**Tuning the minimum direct gap of YSc4GaN6 (Cmmm) by biaxial strain in the (010) plane**

Calculations with r2SCAN in VASP are used to find the biaxial strain in the (010) plane at which the minimum direct gap of YSc4GaN6 (Cmmm) comes to 0.810 eV, to within 0.003 eV. Calculations are available only at -1.6, -0.8, 0, +0.8 and +1.6 %.

The first run, at +0.8 %, gives 0.804 eV.

The value is too low, and one run alone does not indicate the direction of change. A second run at 0 % is therefore made, giving 0.778 eV.

Since the previous step took the result further from the target, a setting on the other side is tried next. At +1.6 %, the result is 0.812 eV.

The value is thus close enough to the target of 0.810 eV, and the search concludes.

All runs are listed in the following table in the order of their execution.

```
strain (%),minimum direct gap (eV)
0.8,0.804
0,0.778
1.6,0.812
```